## Matching a desired shear modulus within crystals that contain strontium

Among 10 crystals that contain strontium, the one with a shear modulus of 16.58 GPa, within 2.00 GPa, was sought. The shear modulus was calculated for one candidate at a time with PBE in SIESTA. The candidates are listed below together with their formation energy, as determined in earlier calculations.

```
candidate  structure  formation energy (eV/atom)
SrSi2       I4_1/amd                       -0.44
SrMgS2          R-3m                       -1.86
SrCdF4          R-3m                       -3.17
BaSrHf2O6      Fm-3m                       -3.46
Sr2HfSnO6       C2/m                       -2.86
Sr2MgBiO6      Fm-3m                       -1.96
SrLi2Ga2      I4/mmm                       -0.34
Sr2ZrPbO6      Fm-3m                       -2.57
SrCuO2        P4/mmm                       -1.81
Sr3Ca4La       Im-3m                        0.03
```

The selection was guided by earlier results for crystals that contain strontium, in which a higher formation energy is mostly accompanied by a lower shear modulus.

A value of 37.84 GPa was obtained for the first candidate, SrSi2. A crystal with a higher formation energy was needed after this high value, and Sr3Ca4La, at 0.03 eV/atom, was calculated, giving 10.30 GPa. By a linear estimate from the two latest results, the target corresponds to a formation energy of about -0.08 eV/atom. The closest remaining candidate, SrLi2Ga2 at -0.34 eV/atom, yielded 17.20 GPa. The result matches the target of 16.58 GPa, and the search among the crystals was ended.